To find the pressure giving Al2Ga2Se3S (P3m1) a minimum direct gap of 2.342 eV (tolerance 0.007 eV), a series of HSE06@PBE calculations was carried out in GPAW. These calculations start from structures that had already been relaxed with r2SCAN+D3(BJ). Runs can be carried out at 0, 1, 2, 3 and 4 GPa, and nowhere in between.

The initial calculation, at 2 GPa, returns 2.294 eV. This is too low, and a single run does not show which way to move, so a second run is made at 4 GPa. It gives 2.394 eV. On a linear estimate from the two latest runs, the target lies near 3.0 GPa. The nearest setting is 3 GPa, giving 2.341 eV. This lies within the tolerance, so the search ends here.